**A search among films that contain niobium for a chosen work function**

Among 11 films that contain niobium, which one has a work function of 3.77 eV to within 0.04 eV? We calculate the work function with PBE in Quantum ESPRESSO 7.5, taking one candidate at a time.

The table below lists the mean nearest-neighbour distance of each candidate, as known from earlier calculations.

\begin{tabular}{lrrr}
\hline
candidate & crystal structure & film & mean nearest-neighbour distance (Å) \\
\hline
ZrNb3C4(11-20) & R-3m & 4.8 Å & 2.183 \\
TiNbO4(001) & P2\_1/c & 10.2 Å & 1.913 \\
Nb3VN4(11-20) & P-6m2 & 4.4 Å & 2.058 \\
NbVCN(11-20) & P3m1 & 8.7 Å & 2.034 \\
Nb2GeSe(100) & Imm2 & 5.2 Å & 2.573 \\
NbWSi4(010) & Cmmm & 16.1 Å & 2.591 \\
Nb2C(10-10) & – & 11 Å, Nb at the surface & 2.161 \\
TaNbTe8(100) & P422 & 19.9 Å & 2.902 \\
TaNbWSi6(001) & – & 13 Å, Nb at the surface & 2.554 \\
TiNbN2(11-20) & P3m1 & 8.0 Å & 1.955 \\
NbW2(010) & Fmmm & 9.1 Å & 2.730 \\
\hline
\end{tabular}

We know from earlier results that, within films that contain niobium, a larger mean nearest-neighbour distance usually comes with a larger work function, and we let this guide the choice. The first candidate is NbW2(010). Its work function is 4.62 eV. To bring the value down, the next candidate is Nb3VN4(11-20), with a smaller mean nearest-neighbour distance, namely 2.058 Å. Its result is 3.79 eV. This crystal therefore meets the target of 3.77 eV within the tolerance, and the search ends after two runs.